## Tuning the in-plane stress of Si3N4 (I-43d) by biaxial strain in the (001) plane

The aim here is to find the biaxial strain in the (001) plane at which Si3N4 (I-43d) has an in-plane stress of 3.257 GPa, to within 0.700 GPa. The runs were done with PBEsol in VASP 6.6.1. Calculations are available only at the following settings: -2, -1, +1 and +2 %.

Starting from -1 %, the first result is -3.509 GPa. The value so far is too low. Since more stretching needs more tensile stress, the next setting to try is +2 %, which gives 7.223 GPa.

A straight-line estimate through the last two runs lands at about +0.9 %. Since +1 % is the nearest available setting, that was run next, giving 3.583 GPa. That is close enough to the target of 3.257 GPa, and the search ends.